Using the unnamed code with PBE, we calculate the longitudinal speed of sound of 9 crystals of space group P-3m1 that contain oxygen one at a time, until one reaches 6.3 km/s within 0.1 km/s.

The following table gives the volume per atom for each candidate, as obtained in earlier calculations.

| candidate | volume per atom (Å³) |
|---|---|
| ScInCu2O4 | 13.607 |
| Sr3MgNb2O9 | 13.160 |
| LaYAl2O6 | 12.879 |
| V2In4O7 | 18.366 |
| CsScMo2O8 | 20.959 |
| ScAlCu2O4 | 11.648 |
| GaInCu2O4 | 12.799 |
| AlInCu2O4 | 12.191 |
| YScAl2O6 | 11.291 |

For crystals of space group P-3m1 that contain oxygen, earlier results suggest a simple trend: the volume per atom and the longitudinal speed of sound tend to move in opposite directions, so a larger volume per atom mostly means a lower longitudinal speed of sound. We let this trend guide the search. Our starting candidate is V2In4O7. Its longitudinal speed of sound turns out to be 3.1 km/s. That lies below the target, so we look for a smaller volume per atom. The choice is ScAlCu2O4, whose volume per atom is 11.648 Å³, and the result is 6.9 km/s. From a linear estimate based on the last two runs, the target should lie at a volume per atom near 12.709 Å³. The closest candidate left is GaInCu2O4, with 12.799 Å³. Its result is 5.5 km/s. The last two results give a linear estimate. The target should lie at a volume per atom of about 12.141 Å³. Among those left, AlInCu2O4 is closest at 12.191 Å³. It yields 6.0 km/s. So the search ends without a match. Taking the results so far together with the rule that guided the search, the crystal we want should have a volume per atom between 11.648 Å³ and 12.191 Å³, yet none of the candidates we have not tried falls in that range. The closest we came was AlInCu2O4, at 6.0 km/s.